**Minimum optical phonon frequency of BaMoO3 (cubic perovskite) as a function of pressure**

The pressure is varied until the calculated minimum optical phonon frequency of BaMoO3 (cubic perovskite) comes within 1 cm⁻¹ of 156 cm⁻¹. All runs use PET-MAD-S 1.6 in UPET. The admissible settings for a run are limited to 0, 2, 4 and 6 GPa.

The first run, at 0 GPa, gives 145 cm⁻¹. The value from the first run was too low, and that run already used an extreme setting. So the search can only go one way. 4 GPa comes next and gives 152 cm⁻¹. Drawing a straight line through the two latest results gives about 6.3 GPa for the target. The run is made at 6 GPa, the nearest available setting, and yields 156 cm⁻¹. This result lies within the tolerance, and the search ended.